### Adjusting biaxial strain in the (110) plane to reach a given density in AlSb (zinc blende)

Task: find the biaxial strain in the (110) plane at which the density of AlSb (zinc blende) reaches 4.354 g/cm³, within 0.020 g/cm³. Calculations with PBEsol in Quantum ESPRESSO answer this. Calculations can be set up at -3, -1.5, 0, +1.5 and +3 % and at no other settings.

A first calculation at -1.5 % yields 4.322 g/cm³.

The value is too low. Since stretching a crystal usually lowers its density, the next run uses -3 %, which gives 4.405 g/cm³. Look at -3 % and -1.5 %. No other setting lies between them. The target of 4.354 g/cm³ falls between their results. But both results miss the tolerance. So the search ends with -1.5 % as the closest, at 4.322 g/cm³. Drawing a straight line between the two results gives about -2.1 %.